For CaF2 (fluorite), which thickness of a film with (111) faces gives a band gap of 6.59 eV, to within 0.01 eV? Calculations with PBE, run in Quantum ESPRESSO, will tell us. The set of available settings is limited to 6.3, 9.4, 12.5 and 15.7 Å.

At 6.3 Å, the first calculation gives 6.51 eV.

At the extreme setting the value is too low. With no setting further out to try, the search has to continue on the opposite side, and 12.5 Å is the next candidate. Its result is 6.64 eV.

The results at 6.3 Å and 12.5 Å bracket the target. A run at 9.4 Å, in between, gives 6.59 eV.

That is within the tolerance, so the search finishes after three runs.

All of the runs mentioned in this section are set out in the table below, in order of when they were carried out.

| thickness (Å) | band gap (eV) |
|---|---|
| 6.3 | 6.51 |
| 12.5 | 6.64 |
| 9.4 | 6.59 |